GaIn2As3 (Imm2): share of In replaced by Al required for a target density

The question is at which share of In replaced by Al the density of GaIn2As3 (Imm2) reaches 4.1 g/cm³, within 0.1 g/cm³. Calculations with MACE-MPA-0 in MACE answer it. No settings other than 0, 25, 50, 75 and 100 % were accessible to the calculations.

The search starts at 75 %, which gives 4.4 g/cm³. This is too high, and a single run does not show which way to go, so a second run is made at 25 %. It gives 5.0 g/cm³. The last step led away from the target, and the run at 100 %, on the other side, yields 4.1 g/cm³. The result meets the target of 4.1 g/cm³ within the tolerance, so the search stops here.